Finding the thickness of a film with (11-20) faces that gives Zn3BeSeS3 (P3m1) the wanted ionisation energy

This entry tracks the search for the thickness of a film with (11-20) faces that brings the ionisation energy of Zn3BeSeS3 (P3m1) to 6.357 eV, within 0.030 eV, using PBEsol calculations in VASP 6.6.1. Keep in mind that results exist only at 3.7, 5.6, 7.5 and 9.4 Å.

Starting at 7.5 Å, we get 5.985 eV. Too low so far. To see which way the value moves, we add a run at 3.7 Å, which gives 6.370 eV. It is within the tolerance, so the search is done after two runs.